Calculations with PBEsol in GPAW were used to find the share of Al replaced by In at which AlN (rock salt) has a lattice parameter a of 4.0623 Å, within 0.0300 Å. Calculations are restricted to the settings 0, 25, 50, 75 and 100 %, and no others can be run.

At 50 %, the first run gave 4.4077 Å. Too high a value was obtained, and one run does not show which way to go. A second run at 75 % gave 4.5333 Å.

This moved away from the target, and the next run was made on the other side, at 25 %. It gave 4.2545 Å. This moved toward the target but not far enough, and the next run was made further on, at 0 %. It gave 4.0549 Å. This agrees with the target of 4.0623 Å within the tolerance. In total, four runs were made.